**Search among crystals of space group Pm for a target minimum direct gap**

Which of 15 crystals of space group Pm has a minimum direct gap of 3.00 eV, within 0.10 eV? We calculate the minimum direct gap for one candidate at a time, with r2SCAN in VASP 6.6.1. Before these calculations, all structures had been relaxed with PBEsol. Each candidate's mean atomic mass is known beforehand:

| candidate | mean atomic mass (u) |
|---|---|
| HfSi4GeN8 | 33.97 |
| TiCdH2O4 | 28.29 |
| CsGeI2F | 95.67 |
| GaIn2N3 | 56.90 |
| AlGaPN | 35.42 |
| LiScNbAlO6 | 26.78 |
| Sc2In3B3N8 | 36.18 |
| Zn2Cd2TeSe3 | 90.01 |
| Y6ZnSiN8 | 46.18 |
| Sr2TeSeO6 | 47.78 |
| InSbTe2S | 104.77 |
| YAlN2 | 35.98 |
| NbVO5 | 31.98 |
| SiGeSnN4 | 39.35 |
| Sc2AlGaCd2O8 | 38.53 |

The choice is guided by earlier results for crystals of space group Pm: there, a higher mean atomic mass mostly means a smaller minimum direct gap.

YAlN2 comes first and gives 1.45 eV. Below target. The next candidate, LiScNbAlO6, has a lower mean atomic mass of 26.78 u and gives 4.30 eV. A straight line through the last two results meets the target at a mean atomic mass of about 30.98 u, so we calculate NbVO5, the nearest remaining at 31.98 u, and get 1.68 eV. A straight line through the last two results puts the target at a mean atomic mass of about 29.36 u. Of the remaining candidates, TiCdH2O4 comes nearest (28.29 u) and gives 2.98 eV. This is the crystal that was looked for, and the search ends.